### A target surface energy among films with (110) faces that contain antimony

The task is to find, among 8 films with (110) faces that contain antimony, a crystal whose surface energy is 0.54 J/m² to within 0.03 J/m². I run LDA calculations in VASP for one candidate after another.

For each candidate, the mean nearest-neighbour distance is known from earlier calculations and is given here.

```
candidate,crystal structure,film,mean nearest-neighbour distance (Å)
Sb4Te5Se(110),C2/m,14.2 Å,2.8516
InSb(110),zinc blende,6.9 Å,2.7985
MnNi2Sb(110),Heusler,6.2 Å,2.4892
GaSb(110),zinc blende,8.6 Å,2.6136
RhSb3(110),Im-3,3.3 Å,2.4797
ZnSnSb2(110),I-42d,6.6 Å,2.6474
CoOsSb4(110),P2/m,5.6 Å,2.4802
IrSbS(110),Pmn2_1,12.1 Å,2.3967
```

Earlier results on films with (110) faces that contain antimony link a larger mean nearest-neighbour distance to a lower surface energy in most cases, and I rely on that when picking candidates.

I begin the search with ZnSnSb2(110) and obtain a surface energy of 0.63 J/m².

Since the value is too high, I choose a crystal with a larger mean nearest-neighbour distance, namely InSb(110) at 2.7985 Å. Its result is 0.55 J/m².

That matches the target of 0.54 J/m², and I stop after two runs.